For ScAl6GaN8 (C2/m), the biaxial strain in the (100) plane giving a density of 4.639 g/cm³, to within 0.008 g/cm³, was sought through a series of calculations with PBEsol in VASP. Only the settings -1.5, -0.75, 0, +0.75 and +1.5 % were open to calculation.

The search began at -0.75 %, where the calculation gave 4.594 g/cm³. The result up to this point was too low. Because stretching a crystal usually lowers its density, the setting was changed to -1.5 %. This gave 4.636 g/cm³. With this value inside the tolerance, the search was complete after two runs.